Which of 12 crystals with the rock-salt structure has a volume per atom of 18.40 Å³, within 0.60 Å³? The volume per atom is calculated with PBE+D3(BJ) in the unnamed code, one candidate at a time.

Known values of the mean atomic mass for all candidates:

| candidate | mean atomic mass (u) |
|---|---|
| HgS | 116 |
| EuO | 84 |
| PbSe | 143 |
| ScAs | 60 |
| YN | 51 |
| LaP | 85 |
| MnSe | 67 |
| NaCl | 29 |
| TiN | 31 |
| SnTe | 123 |
| WGe | 128 |
| LaS | 85 |

Among crystals with the rock-salt structure, a higher mean atomic mass has mostly gone with a larger volume per atom in earlier results, and the search uses this as a guide.

The search starts with SnTe, which gives 31.37 Å³.

The value is too high. With a lower mean atomic mass of 51 u, YN is next and gives 14.45 Å³.

A straight line through the two latest results gives about 68 u for the mean atomic mass. The nearest candidate left, MnSe at 67 u, gives 18.50 Å³.

Its result meets the target of 18.40 Å³ within the tolerance, and the search among the crystals ends.